Tuning the lattice parameter a of FeF2 (rutile) by pressure

To establish the pressure at which the lattice parameter a of FeF2 (rutile) equaled 4.49 Å to within 0.01 Å, a series of PBE calculations was run in the unnamed plane-wave code. Only the settings 0, 5, 10 and 15 GPa were available for the calculations.

The starting point was 5 GPa, with a result of 4.64 Å.
The result was too high, so the next setting was taken on the side indicated by the relation that pressure usually shortens the lattice parameters. 10 GPa was then calculated, giving 4.56 Å.
A linear estimate from the last two runs placed the target near 14.4 GPa. The run at 15 GPa, the closest available setting, yielded 4.49 Å.
This value fell within the tolerance, so the search was concluded after three runs.